This search looks for the share of P replaced by N that brings the lattice parameter b of Ga4AsP3 (Amm2) to 7.438 Å, to within 0.050 Å, using PBEsol calculations in VASP. The set of permitted settings is limited to 0, 33.3, 66.7, 83.3 and 100 %.

A first calculation at 66.7 % gives 7.132 Å.

This is too low, and one run does not show which way to go. A second run at 0 % gives 7.768 Å.

Drawing a straight line through the last two results puts the target near 35 %. The next run uses 33.3 % and gives 7.436 Å.

That lies within the tolerance, which ends the search.